The target is a lattice parameter a of 3.92 Å for TiSnPb2O6 (P4/mmm), with a tolerance of 0.01 Å. We vary the pressure and calculate each setting with PET-MAD-S 1.6 in UPET. Keep in mind that calculations can be run only at 0, 5, 10 and 15 GPa, so the answer has to be one of these settings.

A first run at 0 GPa yields 4.02 Å. The result so far is too high, and pressure usually shortens the lattice parameters. On that basis the search continues with 5 GPa, which returns 3.99 Å.

A linear estimate from the last two runs puts the target near 16.7 GPa. We run at 15 GPa, the closest setting available, and get 3.92 Å. Since this is within the tolerance, we stop here.